## Finding the strain along [001] under uniaxial stress that gives AlGa3As2P2 (Pmm2) a target volume per atom

This workflow looks for the strain along [001] under uniaxial stress that brings the volume per atom of AlGa3As2P2 (Pmm2) to 22.33 Å³, with a tolerance of 0.01 Å³. The calculations use PET-OMat-S in UPET. Runs are available only at the following settings: -1, 0, +1 and +2 %.

Starting at 0 %, the calculation returns 22.24 Å³. A result that is too low can be corrected with a known relation, namely that stretching a crystal usually gives it more volume. Following it, the search continues at +1 %, which gives 22.33 Å³. With this result inside the tolerance, the workflow stops, having used two runs in total.